### On the biaxial strain in the (11-20) plane at which GaInO3 (P6_3/mmc) attains a prescribed band gap

For GaInO3 (P6_3/mmc), the aim is a band gap of 3.457 eV, within 0.009 eV, and the quantity to be varied is the biaxial strain in the (11-20) plane. The calculations were carried out at the HSE06@PBE level in GPAW. The crystal structures had previously been relaxed with LDA. Calculations are, however, available only at -4.5, -3, -1.5 and 0 %, so the answer must be drawn from these settings alone.

At 0 %, the calculation yields 3.368 eV. -3 % is taken next, because the first run, made at the outermost setting, returned a value that was too low and so left only one direction open. The value at -3 % is 3.517 eV. A linear estimate from the last two points places the target near -1.8 %, so the next run is at -1.5 %, the closest setting available. It gives 3.457 eV. This agrees with the target of 3.457 eV to within the tolerance, and the search ends after three runs.